Goal: among 12 crystals with the half-Heusler structure, find one whose lattice parameter a is 5.7762 Å, allowing 0.0300 Å either way. We run r2SCAN in GPAW for one candidate at a time.

The table below gives the mean atomic mass of each candidate, which is known beforehand.

| candidate | mean atomic mass (u) |
|---|---|
| LiAgS | 48.96 |
| MnClF | 36.46 |
| PbClF | 87.22 |
| MgAuSb | 114.35 |
| ScAgSn | 90.51 |
| AlNiCu | 49.74 |
| LiAlSn | 50.88 |
| ZrCoP | 60.38 |
| ZnAgP | 68.07 |
| ScNiSb | 75.14 |
| YNiSb | 89.79 |
| LiCdBi | 109.44 |

Earlier results for crystals with the half-Heusler structure show that those with a higher mean atomic mass mostly have a larger lattice parameter a. We use that to pick the next candidate.

We start with LiAlSn, which gives 6.4166 Å.

To bring the value down, we choose a crystal with a lower mean atomic mass, namely MnClF (36.46 u). The result is 5.7943 Å.

So this crystal matches within the tolerance, and the search stops here.